At which pressure does the density of Mg2Zn3O5 (R3m) reach 4.61 g/cm³, within 0.01 g/cm³? We answer this with rigid-ion Morse calculations in LAMMPS. We can run the calculation only at 0, 1.5, 3 and 4.5 GPa.

The search opens with a run at 0 GPa. It yields 4.56 g/cm³. The value so far is too low. Since pressure raises the density, the next run moves to 1.5 GPa, which gives 4.61 g/cm³. This meets the target 4.61 g/cm³ within the tolerance and ends the search after two runs.